# A screen of crystals of space group C2/m by formation energy

We looked for a crystal among 14 crystals of space group C2/m whose formation energy is -0.58 eV/atom, with a tolerance of 0.07 eV/atom. Each candidate was calculated in turn with PBEsol in VASP 6.6.1. The table below lists the volume per atom of each candidate, taken from earlier calculations.

| candidate | volume per atom (Å³) |
|---|---|
| ScAlSb2O6 | 12.4 |
| K4AgAuAs2 | 28.8 |
| Sc2AlGa2N5 | 10.0 |
| CaCd2C3N6 | 13.5 |
| AlGaCu2O4 | 10.4 |
| Pb5Te4S | 31.6 |
| HfNb3N4 | 10.9 |
| Sc2AlIn3N6 | 11.5 |
| AlCu | 13.6 |
| Pt4SiGe | 15.9 |
| ZrHf2NbO8 | 12.3 |
| Y2Sc2InN5 | 12.7 |
| Li2VO2 | 8.5 |
| Bi4N3F3 | 16.8 |

For crystals of space group C2/m, a larger volume per atom usually goes along with a higher formation energy, based on earlier results. This helped us choose the next candidate. The first candidate is AlGaCu2O4, and its formation energy comes out as -1.77 eV/atom. This is lower than we want, so we went to Bi4N3F3, whose volume per atom of 16.8 Å³ is larger. We get -0.64 eV/atom. This crystal fits the target of -0.58 eV/atom, and the search ends after two runs.